# Setting the biaxial strain in the (0001) plane to reach a wanted bulk modulus for ZnGeN2 (R-3m)

In this exercise we ask at which biaxial strain in the (0001) plane the bulk modulus of ZnGeN2 (R-3m) reaches 196.36 GPa, within 4.00 GPa. We answer it with PBEsol calculations in Quantum ESPRESSO. Keep in mind that results can be obtained for -2.4, -1.2, 0, +1.2 and +2.4 % only, so those are the settings we can check.

Run one is at +2.4 % and yields 181.23 GPa.

We began at one end of the range and got a value below the target. The search can only continue in one direction now. Trying +1.2 % gives 198.24 GPa. That is within the tolerance of the target, so no further runs are needed.